A beginner's guide to choosing among crystals of space group P1 by band gap

We want to find, among 13 crystals of space group P1, a crystal with a band gap of 0.534 eV, allowing 0.100 eV either way. The band gap is calculated for one candidate after another with SCAN in VASP. Before these calculations, the crystal structures had been relaxed with a different method, r2SCAN.

We already have the mean atomic mass for all the candidates, as listed here.

| candidate | mean atomic mass (u) |
|---|---|
| PdPt3Te7Se | 138.7 |
| Y2Sc4AlGaN8 | 35.4 |
| V2WMoO8 | 42.5 |
| Cd4HgTe4Se | 124.0 |
| Nb2PtIrW2Mo2 | 141.6 |
| Li4AlGa3O8 | 24.5 |
| AlGa6InN8 | 42.0 |
| Si6Ge3Sn3N16 | 34.5 |
| Al2GaInSbP3 | 56.6 |
| Zn4TeSe2S | 72.4 |
| Hf3Si6Ge3N16 | 40.9 |
| Zr3Si6Ge3N16 | 31.6 |
| Cd4TeSe2S | 95.9 |

A useful pattern from earlier results: among crystals of space group P1, a higher mean atomic mass mostly comes with a smaller band gap. We will use this as a guide. Starting with Al2GaInSbP3, we get a band gap of 0.962 eV. To bring the value down toward the target, we try Zn4TeSe2S, with a higher mean atomic mass of 72.4 u. The result is 1.231 eV. The rule of thumb did not hold for Zn4TeSe2S, whose result moved away from the target. Other things besides the mean atomic mass play a role, so the search goes on. To bring the value down toward the target, we try Cd4TeSe2S, with a higher mean atomic mass of 95.9 u. The result is 0.917 eV. A linear estimate from the last two results suggests a mean atomic mass of about 124.6 u. Among the crystals still left, Cd4HgTe4Se is nearest, at 124.0 u. Its result is 0.505 eV. After four runs, we have our answer: Cd4HgTe4Se, with 0.505 eV, meets the target of 0.534 eV.